The biaxial strain in the (0001) plane at which CsKHfF6 (P3m1) reaches a given minimum direct gap

The task is to find the biaxial strain in the (0001) plane at which CsKHfF6 (P3m1) has a minimum direct gap of 7.194 eV, within 0.010 eV. The runs use PBEsol in VASP 6.6.1. Runs can be made only at -2.4, -1.2, 0, +1.2 and +2.4 %. Settings in between cannot be run.

The search begins at +2.4 %, with a result of 7.087 eV. The first run used a setting at one end of the range. Its result was too low. Only settings on one side remain. The next run uses 0 % and gives 7.276 eV. A straight line through the last two runs reaches the target at about +1.0 %. The nearest available setting is +1.2 %. It gives 7.188 eV. This lies within the tolerance. The search ends.